Which of 8 aluminium-doped crystals has a substitution energy of -0.9 eV, to within 0.1 eV? To answer this, the substitution energy is calculated for one candidate at a time, with MACE-MPA-0+D3(BJ) in MACE. The table below lists the distance to the site's neighbours of each candidate, taken from earlier calculations.

| candidate | crystal structure | defect | mean distance to neighbours (Å) |
|---|---|---|---|
| SnC | zinc blende | Al-doped, cell of 32 atoms | 2.048 |
| GeSnN2 | Ima2 | Al-doped, cell of 32 atoms | 1.940 |
| GaIn3O6 | R3 | Al-doped, cell of 40 atoms | 1.967 |
| ZnCdO2 | P3m1 | Al-doped, cell of 32 atoms | 1.827 |
| MgZn2O3 | R3 | Al-doped, cell of 24 atoms | 1.802 |
| GaIn3S4 | P3m1 | Al-doped, cell of 32 atoms | 2.413 |
| ZnCdTe2 | P3m1 | Al-doped, cell of 32 atoms | 2.651 |
| Si3Ge2SnN8 | Pm | Al-doped, cell of 42 atoms | 1.882 |

Among aluminium-doped crystals, a larger distance to the site's neighbours has mostly gone together with a higher substitution energy in earlier results, and this is used to choose among the candidates.

The first candidate is Al-doped GaIn3O6, whose substitution energy comes out as -2.6 eV.

That is too low, so the next candidate is a crystal with a larger distance to the site's neighbours: Al-doped GaIn3S4, whose distance to the site's neighbours is 2.413 Å. It gives -0.5 eV.

Since the value exceeds the target, the next candidate should have a smaller distance to the site's neighbours. This is Al-doped SnC, at 2.048 Å, which yields -1.2 eV.

The search ends here without a match. Judging by the results so far and the rule that guided the search, the crystal sought should have a distance to the site's neighbours between 2.048 Å and 2.413 Å, yet none of the candidates still untried falls in that range. The closest result was that of Al-doped SnC, at -1.2 eV.